The question was at which thickness of a film with (11-20) faces the density of states near the Fermi level of NbN (WC type) would reach 0.452 states/eV per atom, within 0.007 states/eV per atom. Calculations with LDA in VASP 6.6.1 were used to answer it. No settings other than 5.8, 7.3, 8.8 and 10.2 Å could be used for the runs.

The value obtained in the first run, at 5.8 Å, was 0.588 states/eV per atom. The first run used the extreme setting at one end of the available range, and its value was already too high. Only settings on one side of it could therefore bring the value down, and the next run used 7.3 Å, which gave 0.556 states/eV per atom. The change had been in the right direction but too small. A run further on, at 10.2 Å, gave 0.455 states/eV per atom. Since the value was within the tolerance, the search concluded, having required three runs in all.